Calculations with PBE in Quantum ESPRESSO were used to find the pressure at which Li2FeOsN6 (R-3) attains a lattice parameter a of 5.1036 Å, within 0.0070 Å. Only the values 0, 4, 8 and 16 GPa can be sampled in the calculations.

The search was begun at 16 GPa, where 5.0393 Å was obtained. The result up to this point was too low. This, together with the fact that pressure usually shortens the lattice parameters, led to 4 GPa being calculated next, and 5.1432 Å was obtained. A linear estimate from the last two runs places the target near 8.6 GPa. The run was made at 8 GPa, the closest setting available, and gave 5.1068 Å. With this, the target was reached to within the tolerance after three runs in total.